At which biaxial strain in the (001) plane does the strain normal to the plane of BaSrRu2O6 (I-42m) reach 1.4 %, within 0.2 %? Calculations with SevenNet-0 in SevenNet 0.13.0 are used to find out. For this, the options are -2, -1, +1 and +2 %, with nothing outside that list.

First up is +1 %, giving -1.2 %. The value so far is too low. Since a crystal that is stretched in a plane usually gets thinner across it, the next run uses -2 %, which gives 2.6 %. By a linear estimate from the last two points, the target sits at about -1.1 %. The run at -1 %, the closest available, gives 1.3 %. That is within tolerance of the target, so the search stops here after three runs.